The task is to find, among 11 crystals that contain indium, a crystal whose effective electron mass is 0.23 mₑ to within 0.02 mₑ. Each candidate is calculated in turn with PBEsol, using VASP.

From earlier calculations we know the minimum direct gap of each candidate, and these values are collected in the table that follows.

| candidate | structure | minimum direct gap (eV) |
|---|---|---|
| YSc2InN4 | P4mm | 0.31 |
| LiInS2 | P3m1 | 0.64 |
| Sc2AlInN4 | P-4m2 | 1.77 |
| YScIn2O6 | R3 | 2.92 |
| GaIn6P7 | R3 | 0.70 |
| In2SiF6 | Fm-3m | 3.65 |
| LiInAsCl | R3m | 0.89 |
| BaSrIn2As2 | Pm | 0.80 |
| YGaIn4N6 | Cm | 0.69 |
| VInO4 | I4_1/a | 1.68 |
| ScGa3In2N6 | P3m1 | 0.67 |

Among crystals that contain indium, earlier results show that the effective electron mass is mostly larger when the minimum direct gap is larger, which gives us a sensible order in which to test the candidates.

We begin the search with Sc2AlInN4, obtaining an effective electron mass of 0.31 mₑ. Because the value is above the target, we look for a smaller minimum direct gap and take VInO4 (1.68 eV). Its result is 1.11 mₑ. Contrary to the rule of thumb, VInO4 takes us further from the target. Clearly the minimum direct gap does not decide everything, and the search goes on. Since we are above the target, the next candidate should have a smaller minimum direct gap. We choose YSc2InN4, whose minimum direct gap is 0.31 eV, and get 0.24 mₑ. This crystal is therefore the one we were looking for, and the search ends here.